The aim is a density of states near the Fermi level of 0.53 states/eV per atom (tolerance 0.01 states/eV per atom) for HfNi2Si2 (I4/mmm), to be reached by adjusting the biaxial strain in the (001) plane. All runs are carried out with GPAW at the PBE level. No settings other than -2.4, -1.2, 0, +1.2 and +2.4 % are available for runs.

The initial run is carried out at -1.2 % and gives 0.57 states/eV per atom.

Too high a value is obtained, and with one run alone the direction cannot be judged. A second run at 0 % gives 0.53 states/eV per atom.

With this result inside the tolerance, the search is complete after two runs.